We have 10 crystals of space group Fm-3m. We want one with an effective hole mass of 0.63 mₑ, give or take 0.02 mₑ. Each candidate is calculated separately with PBEsol in CP2K 2026.2. The crystal structures were relaxed before these calculations. This was done with another method, r2SCAN.

Here is a table of the band gap for all candidates. The values come from earlier calculations.

| candidate | band gap (eV) |
|---|---|
| LiRePb2O6 | 1.20 |
| Rb2YAgCl6 | 3.41 |
| HfTiPb2O6 | 2.21 |
| MgPb2TeO6 | 2.27 |
| Sr2ZrPbO6 | 2.68 |
| TiSnPb2O6 | 2.46 |
| Rb2AgBiCl6 | 1.58 |
| ZrTiPb2O6 | 2.16 |
| Rb2AgSbCl6 | 1.12 |
| MgSn2TeO6 | 1.91 |

Here is a useful pattern from earlier results. Among crystals of space group Fm-3m, the effective hole mass is mostly larger when the band gap is larger. This guides the search.

First we calculate Rb2AgBiCl6. The result is 0.40 mₑ.

The target is higher than this. We move to a crystal with a larger band gap. That is ZrTiPb2O6, at 2.16 eV. The result is 0.42 mₑ.

The value lies below the target. The next candidate should have a larger band gap. Sr2ZrPbO6 has 2.68 eV, and it gives 1.28 mₑ.

A straight line through the last two results puts the target at a band gap of about 2.29 eV. Of the remaining candidates, MgPb2TeO6 comes nearest (2.27 eV), and it gives 0.62 mₑ.

Here we have found the crystal we were looking for. No more candidates need checking.